To settle which strain along [001] under uniaxial stress yields a density of 5.400 g/cm³ for TiN (rock salt), within 0.007 g/cm³, a series of PBEsol calculations was run in Quantum ESPRESSO 7.5. Runs are available at 0, +1.2, +2.4 and +3.6 % and at no other settings.

To begin with, a run at 0 % gives 5.529 g/cm³. So far the result is too high. Physics offers a guide here: stretching a crystal usually lowers its density. Following that hint, the next run uses +2.4 % and yields 5.438 g/cm³. On a linear estimate, the target lies at about +3.4 %. The nearest setting that can be used is +3.6 %, and it gives 5.396 g/cm³. The result sits close enough to the target to count as a hit, and the search finishes after three runs.

The following table brings all of the runs together, keeping the order in which they were done.

| strain (%) | density (g/cm³) |
|---|---|
| 0 | 5.529 |
| 2.4 | 5.438 |
| 3.6 | 5.396 |